At which share of S replaced by O does the mean nearest-neighbour distance of KYS2 (R-3m) come to 2.642 Å, to within 0.020 Å? This is answered here by PBEsol calculations using CP2K 2026.2. No settings other than 0, 25, 50, 75 and 100 % are available for runs.

The first run, at 50 %, gives 2.552 Å.

This is too low. Since one run does not show which direction to take, a second run is made at 75 %, giving 2.463 Å.

The last two runs, joined by a straight line, put the target at roughly 25 %. The run is made at 25 %, the nearest available setting, and gives 2.632 Å.

The run at 25 % gives 2.632 Å, which satisfies the target. In all, three runs were required.